### Locating the pressure that gives Al2CO (P-6m2) a chosen minimum direct gap

Target: a minimum direct gap of 3.47 eV for Al2CO (P-6m2), within 0.02 eV. The setting varied is pressure, and each run uses G0W0@PBE in VASP 6.6.1. All structures were relaxed with PBEsol before these calculations. The available settings are limited to 0, 3, 6 and 9 GPa.

First run: 3.58 eV at 9 GPa. The search began at one end of the range, where the value came out too high. Moving to the only side left, 6 GPa gives 3.48 eV. The result is close enough to the target, and no further runs are needed.